### Which biaxial strain in the (0001) plane yields the wanted volume per atom in Ru4Ge3Sn (R3)

At what biaxial strain in the (0001) plane does the volume per atom of Ru4Ge3Sn (R3) reach 15.346 Å³, within 0.020 Å³? Calculations with vdW-DF-cx in SIESTA answer this. The available settings are 0, +0.8, +1.6 and +2.4 %. No others can be computed.

At +1.6 %, the result is 15.512 Å³. So far the result is too high. We know that stretching a crystal usually gives it more volume. That points to 0 %, which gives 15.202 Å³. A straight line through the last two results points to +0.74 %. The nearest setting we can use is +0.8 %. It gives 15.355 Å³. This is within the tolerance. The search ends.